For YCuO2 (P6_3/mmc), we searched for the strain along [0001] under uniaxial stress yielding a volume per atom of 15.67 Å³ within 0.01 Å³, with each run calculated at the MS-B86bl level in VASP. Runs can be carried out only at -1.6, -0.8, 0, +0.8 and +1.6 %, with no intermediate settings.

At +1.6 %, the initial run returns 15.75 Å³.

It is known that stretching a crystal usually gives it more volume. As the value reached so far is too high, the search moves to the side this points to, where 0 % gives 15.67 Å³. Since this is within the tolerance, the search is complete after two runs.